We want to find the shear strain between [001] and [100] at which In2AsP (P-4m2) has a mean nearest-neighbour distance of 2.5611 Å, give or take 0.0008 Å. To find it, we run PBEsol in GPAW 26.7.0. The set of possible runs is limited to 0, +2.25, +4.5 and +6.75 %.

So first we try 0 %. That gives 2.5719 Å.
So the opening run was at the edge of the range, and it gave too high a value. There is no room to go further out, which means every remaining candidate is on one side. We take +2.25 % next and get 2.5661 Å.
Using a straight line through the two latest runs, we'd expect the target at about +4.2 %. We run the nearest setting, +4.5 %, and get 2.5609 Å.
That meets the target of 2.5611 Å within the tolerance. The search took three runs in total.